To find, among 10 crystals that contain silicon, the one with a minimum direct gap of 3.413 eV, within 0.200 eV, I calculated the candidates one by one using PBE+SOC in SIESTA 5.4.2. The geometries come from an earlier relaxation with PBEsol, not from these calculations.

For every candidate the mean atomic mass was already available, as the table below shows.

```
candidate	structure	mean atomic mass (u)
Si2Ge	Imma	42.93
Si7Sn	Cm	39.41
TiSi2O6	C2	22.23
SiGe2	P3m1	57.78
ZrSiC2	R3m	35.83
SiGe3	P-4m2	61.49
SiC	wurtzite	20.05
Si2GeO6	C2	24.98
SiSn	wurtzite	73.40
Si2SnO6	C2	30.10
```

In earlier results for crystals that contain silicon, the ones with a higher mean atomic mass mostly have a smaller minimum direct gap, so I picked candidates with that in mind.

The first candidate was Si2Ge, with a minimum direct gap of 0.522 eV.

That is too low, so next I took a crystal with a lower mean atomic mass: SiC, whose mean atomic mass is 20.05 u. It gave 3.968 eV.

On a straight line through the previous two points the target falls at a mean atomic mass of about 23.73 u. Taking the nearest candidate left, Si2GeO6 (24.98 u), gave 4.880 eV.

Against expectation, the value for Si2GeO6 drifted away from the target, a sign that the mean atomic mass is not all that matters. I went on searching. Being too high, the result pointed to a crystal with a higher mean atomic mass. That was Si7Sn, at 39.41 u, with a result of 0.532 eV.

A straight line through the last two results puts the target at a mean atomic mass of about 29.85 u. Of the crystals left, Si2SnO6 comes nearest, at 30.10 u, and it gave 3.551 eV.

That matches 3.413 eV, so this crystal is the one the search was after.